# Searching among crystals of space group R3m that contain arsenic for a crystal with a prescribed band gap

The task is to identify, among 9 crystals of space group R3m that contain arsenic, a crystal whose band gap equals 1.0 eV within 0.1 eV. Calculations are performed with HSE06 in VASP 6.6.1 for one candidate at a time. Before these calculations, the crystal structures had been relaxed with PBE. The following table lists the mean atomic mass of each candidate, which is already known.

| candidate | mean atomic mass (u) |
|---|---|
| AlAuAsCl | 83.58 |
| AlBAs2 | 46.91 |
| Ga2In3Sb3As2 | 99.90 |
| Li2Zn2AsP | 41.76 |
| AlGaSbAs | 73.35 |
| Al2In3Sb3As2 | 91.35 |
| Al2SbAs | 62.66 |
| Sb3As5 | 92.49 |
| K4BeAsP | 38.76 |

The choice of candidate follows a trend seen in earlier results for crystals of space group R3m that contain arsenic: where the mean atomic mass is higher, the band gap is mostly smaller. The search starts with Li2Zn2AsP, whose band gap is calculated to be 1.8 eV. Since the result lies above the target, we turn to a crystal with a higher mean atomic mass, namely Al2SbAs at 62.66 u. It gives 1.1 eV. This lies within the tolerance around the target of 1.0 eV, so this crystal is the one sought, found after two runs.